Goal: the biaxial strain in the (0001) plane at which the mean nearest-neighbour distance of Bi3SbTe6 (R3m) reaches 3.0605 Å, within 0.0007 Å. Calculations with LDA in CP2K answer this. The available settings are limited to -1.5, -1, -0.5 and 0 %.

We start at 0 % and obtain 3.0695 Å. The value so far is too high. Since stretching a crystal usually moves its atoms apart, the next run used -1 %, which gave 3.0600 Å. This is close enough to the target, and the search ends after two runs. By interpolation, the value would be exactly 3.0605 Å at about -0.947 %.